The task is to tune the volume per atom for Al (fcc) until its pressure is −2.5 GPa, give or take 0.3 GPa. Each run is a revPBE calculation in the unnamed plane-wave code. The available settings are 14.713, 15.382, 16.051, 16.472, 16.718, 17.388, 17.599, 18.057 and 18.726 Å³. No other values can be run.

At 16.472 Å³, the first run gives 1.0 GPa. So far the value is too high. Physics helps here: a smaller volume means a higher pressure. The next run therefore uses 17.388 Å³ and gives −2.7 GPa. The result lies within the tolerance, so the search is over.